### Matching the ionisation energy to a target across films that contain germanium

Task: among 10 films that contain germanium, find one with an ionisation energy of 8.336 eV ± 0.200 eV. Each candidate is calculated separately with PBE in GPAW 26.7.0.

The candidates and their band gaps, as obtained in earlier calculations:

| candidate | crystal structure | film | band gap (eV) |
|---|---|---|---|
| SiGePbC(11-20) | R3m | 3.9 Å | 0.8 |
| Ge5Sn(100) | C2/m | 12.5 Å, H-capped | 0.2 |
| Ge3C(11-20) | P6_3mc | 7.3 Å | 0.2 |
| GeTe(100) | Pnma | 6.0 Å | 0.8 |
| ZrGeO4(100) | I-4m2 | 5.8 Å | 2.5 |
| SiGe3Sn2(010) | Cm | 8.5 Å, H-capped | 1.0 |
| Ge2BiSbTe5(010) | Cm | 6.2 Å | 0.8 |
| SiGeO4(010) | Cc | 4.4 Å | 4.2 |
| GeO2(100) | rutile | 11.2 Å | 1.8 |
| Si2Ge(001) | C2/m | 3.8 Å, H-capped | 1.9 |

Among films that contain germanium, a larger band gap has mostly gone with a higher ionisation energy in earlier results, and the search uses this.

Ge2BiSbTe5(010) comes first and gives 4.614 eV.

The value falls short of the target, so the next candidate has a larger band gap. SiGeO4(010), at 4.2 eV, gives 8.327 eV.

That is the crystal sought. Search complete after two runs.